We look for the pressure at which the lattice parameter a of Li2TaNbO6 (R3) reaches 5.155 Å within 0.006 Å, and answer this with PET-MAD-S 1.6 calculations in UPET. The available settings are 0, 3, 6, 9 and 12 GPa, and no others.

At 0 GPa, the first run yields 5.205 Å.

The current result is too high. It is known that pressure usually shortens the lattice parameters. The search accordingly steps to 3 GPa, where the value becomes 5.168 Å.

The last step goes the right way but not far enough, so we continue to 6 GPa and obtain 5.136 Å.

Neither 3 GPa nor 6 GPa gives a result within the tolerance, although the target of 5.155 Å lies between them and no setting exists in between. The nearest result belongs to 3 GPa, with 5.168 Å, and a straight line through both results meets the target at approximately 4.2 GPa.

The runs described so far appear in the following table in the order of their completion.

| pressure (GPa) | a (Å) |
|---|---|
| 0 | 5.205 |
| 3 | 5.168 |
| 6 | 5.136 |